Search among crystals that contain oxygen for a crystal with the wanted band gap

The question is which of 11 crystals that contain oxygen has a band gap of 1.527 eV, to within 0.200 eV. The band gap is calculated for one candidate at a time with r2SCAN in VASP. The geometries used here come from an earlier relaxation with PBEsol. For guidance, the known mean atomic mass of each candidate:

```
candidate,structure,mean atomic mass (u)
BaNaZrBiO6,F-43m,55.7
SrHfPb2O6,Fm-3m,77.7
TiSn2N2O,I4/mmm,54.9
BaCaTi2O6,P4mm,36.9
SiGe2SnO8,C2,35.0
Li3AlGa2O6,C2/m,23.6
ZnSiO3,C2/m,28.3
La2Si3N4O3,P-42_1m,38.8
HfVO4,I4_1md,48.9
MgSc2O4,spinel,25.5
NbVWO8,Cm,41.4
```

As a guide: in earlier results for crystals that contain oxygen, a higher mean atomic mass usually came with a smaller band gap.

A first run on BaCaTi2O6 returns a band gap of 2.210 eV.

As the result is above the target, the next candidate should have a higher mean atomic mass. La2Si3N4O3, at 38.8 u, comes out at 3.348 eV.

La2Si3N4O3 does not follow the rule of thumb: its result is further from the target. Mean atomic mass alone is not enough to guide the choice, and we go on. As the result is above the target, the next candidate should have a higher mean atomic mass. TiSn2N2O, at 54.9 u, comes out at 0.000 eV.

On a straight line through the last two results, the target would lie at a mean atomic mass of roughly 47.6 u. Among the remaining candidates HfVO4 comes closest, with 48.9 u. It gives 0.000 eV.

Below target, hence a candidate with a lower mean atomic mass: NbVWO8, with 41.4 u, giving 1.626 eV.

NbVWO8 gives 1.626 eV, close enough to 1.527 eV. Search closed after five runs.